The search covers 12 crystals of space group I-4m2 that contain phosphorus. For each candidate, UPET 0.3.1 calculates the elastic constant C44 with PET-MAD-S 1.6. The target is 33.53 GPa, with a tolerance of 1.00 GPa. For each candidate, the formation energy is already known from earlier calculations. The table shows these values.

```
candidate   formation energy (eV/atom)
Ga2InBi2P                        −0.07
Al2InAs2P                        −0.55
Al3Ga2As4P                       −0.57
Al2GaAsP2                        −0.62
AlIn2As2P                        −0.45
Al5As4P                          −0.64
AlGa2As2P                        −0.52
GaB2P3                           −0.33
Ga5As4P                          −0.45
In5As4P                          −0.38
Ga2InAsP2                        −0.43
In3Sb2P                          −0.24
```

The choice of candidates is guided by earlier results for crystals of space group I-4m2 that contain phosphorus. In these, the elastic constant C44 is mostly lower when the formation energy is higher. Candidate one is AlGa2As2P. It yields 54.59 GPa. The result lies above the target. The search moves to a higher formation energy. The next candidate is In5As4P, with −0.38 eV/atom. It yields 34.12 GPa. This is the crystal the search was looking for. It was found after two runs.